The question is simple to state: what biaxial strain in the (001) plane gives Ni4Si3Ge (Pm) a strain normal to the plane of 0.93 %, to within 0.20 %? Calculations with PBE in VASP provide the answer. I can only run the calculation at the following settings: -1.6, -0.8, +0.8 and +1.6 %.

A run at +0.8 % comes first, and it yields -0.85 %.

My result is too low at this point. Since a crystal that is stretched in a plane usually gets thinner across it, the next setting should be -0.8 %. It gives 0.86 %.

This result lies within the tolerance of the target value, so no further run is needed.